# Finding the pressure for a set lattice parameter b in Cs2Pb2I3Br3 (Pmmm)

At which pressure does the lattice parameter b of Cs2Pb2I3Br3 (Pmmm) come to 6.085 Å, within 0.009 Å? Calculations with PBEsol in the unnamed code answer this. Runs are possible at 0, 0.5, 1 and 2 GPa only.

Starting at 0.5 GPa, the calculation gives 6.029 Å.

The current value is too low. It is known that pressure usually shortens the lattice parameters. This points the search to 0 GPa, and the run there gives 6.080 Å.

This meets the target of 6.085 Å within the tolerance, so no further run follows.